# Dependence of the lattice parameter a of Si3Sn (P3m1) on share of Sn replaced by C

This experiment determines, with MACE-MPA-0 in MACE, the share of Sn replaced by C at which Si3Sn (P3m1) has a lattice parameter a within 0.04 Å of 3.30 Å. The available settings are limited to 0, 25, 75 and 100 %, and each run uses one of these.

Starting at 25 %, the calculation yields 3.90 Å.

Above target, direction unknown. Second run at 100 %: 3.32 Å. At 100 %, with 3.32 Å, the target is met. The search took two runs.